We search for the strain along [110] under uniaxial stress that brings the volume per atom of Ta3Ru5B2 (P4/mbm) to 13.163 Å³, within 0.010 Å³, using PET-MAD-S 1.6 calculations in UPET 0.3.1. Results can be obtained for -3.6, -2.4, -1.2 and 0 %, but not for intermediate or other settings.

The first run, at 0 %, gives 13.241 Å³. The result so far is too high. The search continues on the side indicated by the fact that stretching a crystal usually gives it more volume, with −2.4 % giving 13.080 Å³. By linear estimate from the last two runs, the target lies at about −1.2 %. The run at −1.2 %, the nearest setting available, gives 13.156 Å³. This lies within the tolerance, and the search is complete.